### Locating a wanted shear modulus among crystals of space group Immm that contain nitrogen

This entry identifies which of 9 crystals of space group Immm that contain nitrogen has a shear modulus of 105.56 GPa, within 1.00 GPa. It calculates the shear modulus for one candidate at a time with SevenNet-0+D3(BJ) in SevenNet.

The table below lists the volume per atom for each candidate, taken from earlier calculations.

<table>
<tr><th>candidate</th><th>volume per atom (Å³)</th></tr>
<tr><td>Sc6GaN7</td><td>10.92</td></tr>
<tr><td>Ga2InN3</td><td>10.79</td></tr>
<tr><td>YSc6N7</td><td>11.70</td></tr>
<tr><td>Lu2InN3</td><td>13.04</td></tr>
<tr><td>Al2InN3</td><td>9.80</td></tr>
<tr><td>Y2InN3</td><td>13.97</td></tr>
<tr><td>Sc4InN5</td><td>11.44</td></tr>
<tr><td>Sc2InN3</td><td>11.64</td></tr>
<tr><td>Sc6AlN7</td><td>10.76</td></tr>
</table>

Earlier results for crystals of space group Immm that contain nitrogen show that those with a larger volume per atom mostly have a lower shear modulus. This guides the choice of candidates. Starting with Sc6GaN7, the search obtains 119.03 GPa. The value is too high, so YSc6N7, with a larger volume per atom of 11.70 Å³, comes next and gives 105.59 GPa. The result for YSc6N7, 105.59 GPa, matches the target of 105.56 GPa, and the search stops after two runs.